The aim here is to find the biaxial strain in the (0001) plane at which the mean nearest-neighbour distance of Al4Se3S (P3m1) reaches 2.386 Å, within 0.002 Å. Calculations with PET-OMAD-S+D3(BJ) in UPET provide the answer. Runs are available at -1.5, 0, +1.5 and +3 % and at no other settings.

At 0 %, the opening run comes out at 2.401 Å. It is known that stretching a crystal usually moves its atoms apart. Since the value found so far is too high, the search shifts accordingly to −1.5 %, where the result is 2.387 Å. With that, the target of 2.386 Å is met within the tolerance, and two runs turned out to be enough.